Which of the sheets that contain oxygen has the wanted electron affinity

Here the question is which of 11 sheets that contain oxygen gives an electron affinity of 2.4 eV. A deviation of 0.1 eV is allowed. The electron affinity is calculated candidate by candidate, using LDA in VASP. The geometries were not relaxed in this step. They had been relaxed with PBE+D3(BJ) before. We start from known values. Earlier calculations give the band gap of all candidates, listed here.

| candidate | form | band gap (eV) |
|---|---|---|
| LaYI2O2 | 2 layers | 3.418 |
| As2O3 | 2 layers | 3.849 |
| Hg2GeO4 | 2 layers | 2.330 |
| BiClO | single layer | 2.651 |
| InBrO | 2 layers | 2.042 |
| V2O5 | 2 layers | 1.854 |
| SnO | single layer | 2.934 |
| LiPH2O2 | 2 layers | 5.030 |
| ZrMo2O8 | single layer | 3.232 |
| CdBiClO2 | 2 layers | 2.897 |
| PbO | single layer | 2.594 |

Earlier results for sheets that contain oxygen show a trend. Those with a larger band gap mostly have a smaller electron affinity. This guides the choice.

Start with SnO. The calculation gives 2.7 eV. This lies above the target. A larger band gap should help. ZrMo2O8 is taken next, with a band gap of 3.232 eV. The result is 5.9 eV. Against the rule of thumb, ZrMo2O8 moved the result away from the target. The band gap is not the only factor. The search continues. With the result too high, the search moves to LiPH2O2, whose band gap of 5.030 eV is larger, and obtains 1.3 eV. Too low. The next candidate needs a smaller band gap. That is As2O3, at 3.849 eV. Its result is 2.4 eV. The value lies within the tolerance. The crystal we wanted has been found.